# Finding the biaxial strain in its plane at which Bi2Te2Se (single layer) reaches a target minimum direct gap

Exercise: at which biaxial strain in its plane does the minimum direct gap of Bi2Te2Se (single layer) reach 1.353 eV, within 0.006 eV? Calculations with SCAN in VASP answer this. All crystal structures had first been relaxed with PBEsol. Runs are possible only at -0.8, 0, +0.8 and +1.6 %.

A first run at +1.6 % yields 1.233 eV. The first run, at an end of the range, falls short, so the remaining candidates all lie on one side of it. The next, +0.8 %, yields 1.274 eV. A straight line through the last two runs reaches the target at about −0.74 %. The nearest available setting is −0.8 %, which gives 1.357 eV. This is within the tolerance, and the search stops here, after three runs.